## Selecting one of the crystals of space group Fmm2 that contain silicon by its shear modulus

This experiment searches 10 crystals of space group Fmm2 that contain silicon for a shear modulus of 160.9 GPa, with a tolerance of 5.0 GPa. The shear modulus of each candidate is obtained separately with PET-MAD-S 1.6 in UPET 0.3.1.

The volume per atom of each candidate is known from earlier calculations and is listed below.

```
candidate       volume per atom (Å³)
NbWMoSi6                      13.672
W5Si9Ge                       13.505
W10Si5Ge                      14.378
Si3Ge                         21.927
ZrTa2MoSi2                    16.304
TaWMoSi6                      13.621
Si9GeSn2                      23.777
PdW3Si3Ge2                    14.284
Ba4Mg2In2Si3Ge                30.752
Si9Ge2Sn                      22.825
```

For crystals of space group Fmm2 that contain silicon, previous results show that the shear modulus is mostly lower where the volume per atom is larger. The next candidate is chosen with this in mind.

1. W5Si9Ge is calculated first, giving a shear modulus of 172.3 GPa.
2. The result exceeds the target. The next candidate therefore has a larger volume per atom: W10Si5Ge (14.378 Å³), which gives 126.8 GPa.
3. This is too low, so a crystal with a smaller volume per atom is taken next: TaWMoSi6, with 13.621 Å³. It gives 159.8 GPa.

This is the crystal that was sought, and the search ends.